Finding the biaxial strain in the (11-20) plane for a target minimum direct gap in K2PtC2 (P-3m1)

At which biaxial strain in the (11-20) plane does the minimum direct gap of K2PtC2 (P-3m1) come to 1.032 eV? The answer is found by calculations with PBEsol in GPAW. A deviation of up to 0.010 eV is accepted. Only the settings 0, +1.5, +3 and +4.5 % are available for runs.

Run one uses 0 %. It yields 0.946 eV. The first run used the setting at one end of the range, and its value is too low. Only settings on one side of it remain. The next run uses +3 %. It gives 1.067 eV.

A linear estimate from the last two runs puts the target near +2.1 %. The closest setting that can be used is +1.5 %. It gives 1.008 eV. The search ends without a match. The settings +1.5 % and +3 % are adjacent, and their results bracket the target of 1.032 eV. Neither is close enough. The nearest result is 1.008 eV, from +1.5 %. Interpolating linearly between them gives about +2.1 %.